Finding a target formation energy within crystals of space group Cmmm that contain germanium

Here 12 crystals of space group Cmmm that contain germanium are searched for a formation energy of −0.360 eV/atom, within 0.080 eV/atom. SevenNet-0 runs in SevenNet 0.13.0 take them one after another. Candidates with their known mean atomic mass:

```
candidate   mean atomic mass (u)
TiGeSe4                       73
TiGe2SnO8                     37
Ge3SnTe4                     106
GeTeO4                        44
TiGeO4                        31
GePbO4                        57
HfGe2SnO8                     48
Ge3SnSe4                      82
Zr4Cu4HgGe                    89
Ge3SnS4                       58
GePbSe4                       99
SiGeSn2O8                     39
```

The choice rests on earlier results for crystals of space group Cmmm that contain germanium. There, the formation energy is mostly higher where the mean atomic mass is higher.

To begin, Ge3SnTe4 was calculated. It gives −0.154 eV/atom.

Too high. A crystal with a lower mean atomic mass comes next: GePbSe4, at 99 u. It gives 0.014 eV/atom.

Against the tendency, GePbSe4 landed further from the target. Clearly mean atomic mass alone does not decide. To bring the value down, the next candidate has a lower mean atomic mass: Zr4Cu4HgGe (89 u). It returns −0.305 eV/atom.

This is the crystal that was looked for.